For Mo2TeSe3 (P3m1), the biaxial strain in the (0001) plane is sought at which the mean nearest-neighbour distance equals 2.5624 Å, with a tolerance of 0.0010 Å. The values are obtained from calculations with SevenNet-0+D3(BJ) in SevenNet. The set of permitted settings comprises -2.4, -1.2, 0, +1.2 and +2.4 % and nothing beyond these.

The first run, at 0 %, gives 2.5684 Å.

It is known that stretching a crystal usually moves its atoms apart. As the value at this stage is too high, the search proceeds to -1.2 %, which gives 2.5617 Å.

This value lies within the tolerance, and the search concludes.